Tuning the Fermi velocity of ZrNbN2 (P-6m2) by biaxial strain in the (0001) plane

This search concerned the biaxial strain in the (0001) plane needed for ZrNbN2 (P-6m2) to reach a Fermi velocity of 4.18 ×10⁵ m/s, within 0.01 ×10⁵ m/s. The Fermi velocity was calculated with r2SCAN, using VASP. Only the settings -1, -0.5, 0, +0.5 and +1 % were available for the runs.

The first run, at -0.5 %, gave 4.24 ×10⁵ m/s.

Too high a value had been obtained, and with only one run the direction was unclear. At +0.5 %, the second run gave 4.10 ×10⁵ m/s.

A linear estimate from the last two runs put the target at about -0.07 %, so the next run was made at the nearest available setting, 0 %. It gave 4.17 ×10⁵ m/s.

The search was therefore finished, having reached 4.18 ×10⁵ m/s within the tolerance.